Adjusting share of Se replaced by S to reach a target lattice parameter c for BiSbTeSe2 (P2/m)

Search over share of Se replaced by S for BiSbTeSe2 (P2/m): the lattice parameter c should come to 9.80 Å within 0.02 Å. Calculations: PET-MAD-S 1.6+D3(BJ), UPET. Only the settings 0, 25, 50, 75 and 100 % are open for runs.

Run 1 at 25 % yields 10.04 Å. This is too high, but one point gives no direction. Trying 0 %, which gives 10.11 Å.

That went the wrong way. Trying 75 % instead gives 9.89 Å. Not far enough yet. 100 %, further on, yields 9.80 Å. That is near enough to 9.80 Å, so the search ends after four runs.